Search over strain along [0001] under uniaxial stress for the target band gap of TiSiC2 (R3m)

At which strain along [0001] under uniaxial stress does the band gap of TiSiC2 (R3m) reach 1.194 eV, within 0.004 eV? We answer this with LDA calculations in CP2K. Our setup supports runs at 0, +1.2, +2.4 and +3.6 % only.

Starting at 0 %, the calculation gives 1.218 eV. The first run uses a setting at the end of the available range and gives a value that is too high. Only settings on one side remain, so the next run uses +1.2 %, which gives 1.194 eV. This lies within the tolerance of the target, so the search ends here.